# Search among crystals that contain tin for a target band gap

Using r2SCAN+rVV10 in VASP 6.6.1, calculate the band gap of 13 crystals that contain tin one by one until one comes to 1.18 eV within 0.06 eV.

Earlier calculations already give the formation energy of every candidate. Listed below.

| candidate | structure | formation energy (eV/atom) |
|---|---|---|
| MgZnSn2O4 | P4mm | −1.696 |
| LiInSn | half-Heusler | −0.147 |
| Ge3SnTeSe3 | Pm | −0.188 |
| SnPbC2 | P3m1 | 1.140 |
| Mo3SnS8 | P-6m2 | −0.776 |
| Hf3SnO8 | Pm-3m | −3.347 |
| MoSnSe2S2 | P3m1 | −0.440 |
| TaSn3SeS7 | P3m1 | −0.685 |
| HfPt2SnSe8 | P2/m | −0.681 |
| SnO | wurtzite | −0.879 |
| Li2ZnSnS4 | Pc | −1.098 |
| SnTeS | P-6m2 | −0.064 |
| MoSnSe4 | P-6m2 | −0.346 |

Within crystals that contain tin, earlier results suggest that a higher formation energy mostly means a smaller band gap. Candidates picked with that in mind. First candidate: HfPt2SnSe8, band gap 0.48 eV. Result below target. Next candidate MgZnSn2O4, whose formation energy of −1.696 eV/atom is lower. It gives 1.53 eV. A straight line through the last two results puts the target at a formation energy of about −1.358 eV/atom. Nearest of those left is Li2ZnSnS4, at −1.098 eV/atom, and it gives 2.72 eV. Li2ZnSnS4 breaks the rule of thumb, moving away from the target. So the formation energy does not settle the matter by itself. Carrying on. Result above target. Next candidate Mo3SnS8, whose formation energy of −0.776 eV/atom is higher. It gives 0.19 eV. Linear estimate from the last two results: target near a formation energy of −0.902 eV/atom. Closest remaining candidate is SnO (−0.879 eV/atom). Result: 1.14 eV. This crystal meets the target of 1.18 eV. Search ended after five runs.